The task is to find a biaxial strain in the (001) plane for ZrHfN2 (P4/mmm). At that biaxial strain in the (001) plane, the volume per atom should be 12.303 Å³, within 0.030 Å³. Calculations with MACE-MPA-0 in MACE answer this. The settings at which a calculation may be performed are restricted to 0, +0.8, +1.6 and +2.4 %.

At +1.6 %, the first run yields 12.213 Å³. So far the result was too low. It is known that stretching a crystal usually gives it more volume. That pointed to +2.4 % as the next setting. The run gave 12.355 Å³. The search ends without a match. +1.6 % and +2.4 % are neighbouring settings. Their results bracket 12.303 Å³. Both miss the tolerance. +2.4 % comes closest, with 12.355 Å³. Linear interpolation puts the target at about +2.11 %.